### Adjusting biaxial strain in the (010) plane to bring W3MoS8 (Pmm2) to a target volume per atom

Aim of these runs: find the biaxial strain in the (010) plane at which the volume per atom of W3MoS8 (Pmm2) comes to 17.16 Å³ within 0.03 Å³. Method: GFN1-xTB, program: tblite. The settings available to me are -0.8, 0, +0.8 and +1.6 %, and no others.

At -0.8 % the first run gives 16.93 Å³. The value so far is too low. Since stretching a crystal usually gives it more volume, I moved to 0 %, which gives 17.16 Å³. This is close enough to 17.16 Å³, and the search ends.